Which of the crystals that contain indium has the wanted elastic constant C33

We look among 13 crystals that contain indium for one whose elastic constant C33 is 50.4 GPa, to within 10.0 GPa. Each candidate is calculated separately with WC in SIESTA.

Known mean nearest-neighbour distances of the candidates, from earlier calculations:

| candidate | structure | mean nearest-neighbour distance (Å) |
|---|---|---|
| InP | wurtzite | 2.56 |
| ScInCu2O4 | P-3m1 | 1.91 |
| AgInTe2 | I-42d | 2.78 |
| InAu | NiAs type | 2.83 |
| TiIn | P4/mmm | 2.97 |
| In2BrCl | R-3m | 3.17 |
| AlInSbP | P-4m2 | 2.55 |
| AlInAs2 | I-42d | 2.51 |
| ScInN2 | R-3m | 2.27 |
| InSb | wurtzite | 2.84 |
| InAlSb2 | I-42d | 2.71 |
| In2HgTe4 | I-42m | 2.83 |
| In2S3 | R-3c | 2.57 |

In earlier results for crystals that contain indium, mean nearest-neighbour distance and elastic constant C33 mostly move in opposite directions: a larger mean nearest-neighbour distance, a lower elastic constant C33. That tells us where to look.

First candidate: InAlSb2. Its elastic constant C33 comes out at 72.1 GPa. Since that is too high, we pick a crystal with a larger mean nearest-neighbour distance, namely AgInTe2 at 2.78 Å. It gives 56.2 GPa. So this is the crystal we were looking for.